It was to be determined at which biaxial strain in the (001) plane the in-plane stress of Hf5NbN6 (C2/m) comes to −3.58 GPa within 0.70 GPa. Calculations were performed with VASP at the PBE level. For this search, computations are limited to the settings -1.5, -0.75, +0.75 and +1.5 %.

A first calculation was made at −1.5 %, yielding −7.78 GPa. So far the result is too low. It is known that more stretching needs more tensile stress. Accordingly, +0.75 % is chosen as the next setting, and 3.62 GPa is obtained. A linear estimate from the two most recent runs gives about −0.67 %. Since −0.75 % is the nearest available setting, it was used. The result was −3.78 GPa. With −3.78 GPa at −0.75 %, the target of −3.58 GPa is met. The search required three runs.